Screening crystals that contain cadmium by band gap

The target is a band gap of 0.48 eV, within 0.06 eV, among 10 crystals that contain cadmium. Each candidate's band gap is calculated in turn with r2SCAN+D3(BJ) in GPAW. Before these calculations, the structures were relaxed with r2SCAN, a different method.

Below is the mean atomic mass of each candidate, which is already known.

| candidate | structure | mean atomic mass (u) |
|---|---|---|
| CdS | wurtzite | 72.2 |
| CdHg4Te5 | Imm2 | 155.3 |
| CdSiAs2 | I-42d | 72.6 |
| In2CdS4 | Ama2 | 67.2 |
| In2CdSnP4 | I-42m | 73.1 |
| In2CdSnAs4 | I-42m | 95.1 |
| HgCdSe2 | P4/mmm | 117.7 |
| GaIn3Cd2S8 | C2 | 64.0 |
| In2CdSnAs2P2 | Fmm2 | 84.1 |
| MgCdSi2As4 | I-4 | 61.6 |

Earlier results for crystals that contain cadmium show that those with a higher mean atomic mass mostly have a smaller band gap. I used this to choose the candidates.

1. For CdS, the first candidate, the result is 1.58 eV.
2. Since the value is too high, the next choice is HgCdSe2, whose mean atomic mass is higher at 117.7 u. The result is 0.00 eV.
3. A linear estimate through the last two results puts the mean atomic mass at about 103.9 u. The nearest remaining crystal, In2CdSnAs4 at 95.1 u, gives 0.00 eV.
4. Too low. I moved to a lower mean atomic mass with In2CdSnP4 (73.1 u), which gives 0.89 eV.
5. The linear estimate from the last two results is a mean atomic mass of about 83.2 u. The closest remaining candidate is In2CdSnAs2P2, at 84.1 u, giving 0.44 eV.

This is the crystal in question. The search is finished after five runs.